Searching crystals of three elements for a given minimum direct gap

Which of these 11 crystals of three elements has a minimum direct gap of 4.36 eV, within 0.10 eV? We'll check them one by one, using PBE in CP2K 2026.2.

We already know the volume per atom of each candidate from earlier calculations. Here they are.

| candidate | structure | volume per atom (Å³) |
|---|---|---|
| ZnPb2F6 | I4/mmm | 14.68 |
| AlGa2P3 | Cm | 21.00 |
| LuAgO2 | R-3m | 16.13 |
| Sn2CO6 | C2 | 13.47 |
| ZrHfS4 | P-4m2 | 20.69 |
| Ca2SeS | P-6m2 | 30.78 |
| LuScO3 | R32 | 12.90 |
| LiAsSe2 | R-3m | 21.05 |
| La2MoO6 | I-42m | 16.97 |
| YGa3N4 | P3m1 | 13.47 |
| ZrHf3O8 | I-42m | 11.27 |

For crystals of three elements, a larger volume per atom mostly goes with a smaller minimum direct gap. That is what earlier results show. So it guides our choice.

1. For LiAsSe2, the minimum direct gap is 1.16 eV. That's our starting point.
2. That's below the target. We go for a smaller volume per atom: LuScO3, with 12.90 Å³. Result: 4.37 eV.

This crystal fits. The search ends here.